# Which pressure brings AlB3PN3 (Pmm2) to the wanted effective electron mass

The question was at which pressure the effective electron mass of AlB3PN3 (Pmm2) reaches 0.435 mₑ, within 0.006 mₑ. I answered it with PBE+D3(BJ) calculations in ABINIT 10.8.3. Only 0, 1.5, 3 and 4.5 GPa are available as settings for these runs.

The run at 0 GPa came first, with 0.487 mₑ.

After the first result came back too high at an end of the range, the search could only go one way. 1.5 GPa was next in line and returned 0.433 mₑ.

With 0.433 mₑ at 1.5 GPa, the target of 0.435 mₑ is reached, in two runs altogether.